At which shear strain between [11-20] and [1-100] does the minimum direct gap of Li2MoGeO6 (R-3) equal 2.29 eV, within 0.01 eV? optB88-vdW calculations in SIESTA are used to answer this. Runs are available at 0, +1.5, +3 and +4.5 % and at no intermediate or further settings.

The first run, at 0 %, gives 2.38 eV. The first run used a setting at one end of the available range, and the result was too high. Only settings on one side are therefore left, and +3 % was run next. It gave 2.32 eV. A straight line through the last two runs reaches the target at about +4.5 %. The nearest available setting is +4.5 %, which gives 2.29 eV. This meets the target within the tolerance. The search stops here, with three runs made in total.